Calculations with PBEsol in VASP are used to determine the biaxial strain in the (110) plane at which the strain normal to the plane of RuSn2 (I4/mcm) equals -1.4 %, within 0.2 %. It is assumed that runs are possible at -2, -1, +1 and +2 % and at no other settings.

The search is begun at -1 %, where 0.7 % is found. It is known that a crystal that is stretched in a plane usually gets thinner across it. With the current value too high, the setting is therefore moved to +1 %, and -0.7 % is obtained. If the last two points are joined by a straight line, the target is met at roughly +2.0 %. At +2 %, the nearest setting that can be used, the result is -1.5 %. Since this lies within the tolerance, no further run is needed.